Finding the biaxial strain in the (001) plane that gives TiNbMo2 (Imm2) a wanted density

We want the density of TiNbMo2 (Imm2) to come to 8.602 g/cm³, within 0.010 g/cm³, by changing the biaxial strain in the (001) plane. Calculations with PBE in the unnamed code show when it does. Only the settings -2.25, -1.5, -0.75 and 0 % are available for runs.

We start at −0.75 % and get 8.464 g/cm³. So far the result is too low. We know that stretching a crystal usually lowers its density, so we move to −1.5 % and get 8.530 g/cm³.

A linear estimate from the last two runs points to about −2.32 %, so we run at −2.25 %, the closest setting, and get 8.602 g/cm³. This is within the tolerance, so the search stops here.